## A search among crystals of three elements for a specified band gap

The aim is to find, among 9 crystals of three elements, a crystal whose band gap is 0.59 eV to within 0.10 eV. Candidates are calculated one after another using AM05 in Quantum ESPRESSO 7.5. All calculations start from geometries previously relaxed with r2SCAN. Each candidate is listed below together with its known mean atomic mass.

```
candidate,structure,mean atomic mass (u)
SiGeO4,Cc,27.5
SrGe6N8,Imm2,42.4
Sn4Se3S5,R3m,72.7
In2HgTe4,I-4,134.4
In4Se3S,Pm-3m,91.0
HfTiO,P2/m,80.8
SnClF,P4/nmm,57.7
Zr3AlN,Cmcm,62.9
MgSc2Ga2,P4/mbm,50.7
```

For crystals of three elements, previous results indicate that the band gap is mostly smaller where the mean atomic mass is higher. The choice of candidates is guided accordingly.

The first result, for SnClF, is 2.34 eV. Being too high, the last result points to a higher mean atomic mass. In4Se3S, with 91.0 u, is calculated next and gives 0.00 eV. Drawing a straight line through the last two points gives a mean atomic mass of approximately 82.6 u. Among the candidates not yet calculated, HfTiO (80.8 u) is nearest, and it gives 0.00 eV. Since the value falls short of the target, the next candidate has a lower mean atomic mass. This is Sn4Se3S5 (72.7 u), which yields 0.64 eV. Sn4Se3S5 meets the target with 0.64 eV, after four runs.